Here there are 12 crystals of space group Imm2 that contain nitrogen, and the goal is the one whose band gap comes to 2.93 eV, within 0.06 eV. Each candidate is calculated separately with LDA, using VASP 6.6.1. The starting point is a set of structures relaxed with PBE, a different method from the one behind these results.

We already know the mean atomic mass of all the candidates:

```
candidate   mean atomic mass (u)
Hf3Ti3N8                   56.51
Hf3C3N8                    48.83
YSc2In2N5                  47.85
Hf3Pb3N8                   90.65
ScAlGaN3                   30.61
ZrHfNbN3                   67.44
YScAlN3                    33.81
ScGaInN3                   45.25
Ti2WMoCN                   66.92
ZrTi2TaVN5                 48.89
AlB2N3                     15.10
Zr3Hf3N8                   65.80
```

So, going by earlier results for crystals of space group Imm2 that contain nitrogen, a higher mean atomic mass mostly means a smaller band gap, and that is how the candidate is chosen.

Our first pick is Zr3Hf3N8. It comes out at 0.62 eV. We're below the target, so we pick AlB2N3, whose mean atomic mass of 15.10 u is lower. That gives 2.92 eV. That matches the target of 2.93 eV, so this is the crystal the search was after.